For GaP (zinc blende), I determine with PBE+D3(BJ) calculations in SIESTA 5.4.2 the shear strain between [110] and [001] at which the band gap comes to 1.35 eV within 0.02 eV. Only the settings 0, +1.5, +3 and +4.5 % could be computed, so the answer has to be chosen from among them.

My first run, at 0 %, gives 1.68 eV. My first result, obtained at one limit of the settings, exceeded the target. With only one direction left to explore, I ran +1.5 % next and obtained 1.53 eV.

A linear estimate from the last two points gives about +3.3 %. I therefore run at +3 %, the nearest available setting, and get 1.36 eV. This is close enough to 1.35 eV to meet the tolerance, and I stopped there.

The table below lists all runs described above, in the order in which I performed them.

```
strain (%)	band gap (eV)
0	1.68
1.5	1.53
3	1.36
```